## Finding a match for a specified maximum zone-centre phonon frequency without LO shift among crystals of space group Pm-3m

The goal was to identify which of 14 crystals of space group Pm-3m has a maximum zone-centre phonon frequency without LO shift of 391.84 cm⁻¹ to within 10.00 cm⁻¹. For this purpose, the maximum zone-centre phonon frequency without LO shift was calculated with MACE-MPA-0 in MACE, one candidate after another.

For each candidate, the bulk modulus obtained in earlier calculations is given in the table below.

```
candidate  bulk modulus (GPa)
Ba3GeO4                 73.64
CdNi3C                 174.31
Ni3HgC                 177.57
Ba3GeSe4                43.24
Li3TlTe3                29.39
Fe3ReN                 194.47
Hf3WC4                 314.64
Y3InN                   83.93
Sc4O                    74.45
Ca3ZnO4                111.12
Ba3GeTe4                27.44
Ba4Se3O                 41.58
TaNb3N4                335.28
Ba3GeS4                 46.33
```

Among crystals of space group Pm-3m, earlier results indicate that a higher bulk modulus is mostly accompanied by a higher maximum zone-centre phonon frequency without LO shift. This relation was used to select the next candidate. The first candidate, CdNi3C, gives a maximum zone-centre phonon frequency without LO shift of 437.60 cm⁻¹. This is above the target, so we turned to a crystal with a lower bulk modulus, namely Ca3ZnO4 (111.12 GPa), which gives 398.32 cm⁻¹. Its value matches the target of 391.84 cm⁻¹ within the tolerance, so this is the crystal that was sought.